We want the biaxial strain in the (001) plane at which the strain normal to the plane of Ta3NbO10 (Pm) comes to 0.620 %, give or take 0.100 %, and we are finding it with LDA in the unnamed code. Runs are only possible at -1.6, -0.8, +0.8 and +1.6 %.

We started at -1.6 % and got 1.290 %.

So far the result is too high. Since a crystal that is stretched in a plane usually gets thinner across it, we moved to +0.8 % next, and that gave -0.694 %.

Following a straight line through the last two runs, the target should be near -0.79 %. At -0.8 %, the nearest setting available, we get 0.632 %.

That result falls inside the tolerance, which completes the search.